To find the share of In replaced by Al at which the lattice parameter c of GaIn3P4 (Pm) is 7.043 Å, within 0.020 Å, I ran a series of calculations with PBEsol in the unnamed plane-wave code. Runs are possible only at 0, 33.3, 66.7 and 100 %, so that is the set of settings to choose from.

The first run, at 66.7 %, gave 6.792 Å. This was below the target, but with only one run I could not tell which direction to take, so I tried 100 % next and got 6.673 Å. Moving to the other side, to 0 %, was the next step, since the last one had gone the wrong way. The result there was 7.055 Å. Since this lies within the tolerance, the search was complete after three runs. An interpolation between the runs puts exactly 7.043 Å at around 3.0 %.